## Finding the biaxial strain in the (0001) plane that gives Ge3N4 (P6_3/m) a chosen density

Task: find the biaxial strain in the (0001) plane at which Ge3N4 (P6_3/m) has a density of 5.61 g/cm³, give or take 0.02 g/cm³. Each run uses PBEsol in VASP 6.6.1. Only a fixed set of settings is allowed: -4.5, -3, -1.5 and 0 %.

To begin, we take 0 %. This yields 5.26 g/cm³. The current value is too low. It is known that stretching a crystal usually lowers its density. This points towards -3 %, which gives 5.50 g/cm³. A linear estimate from the last two points puts the target near -4.4 %. We run at -4.5 %, the closest setting on offer, and get 5.62 g/cm³. This meets the target of 5.61 g/cm³. We stop here.

All of these runs are collected in the following table. They appear in the order they were carried out.

```
strain (%)  density (g/cm³)
0                      5.26
-3                     5.50
-4.5                   5.62
```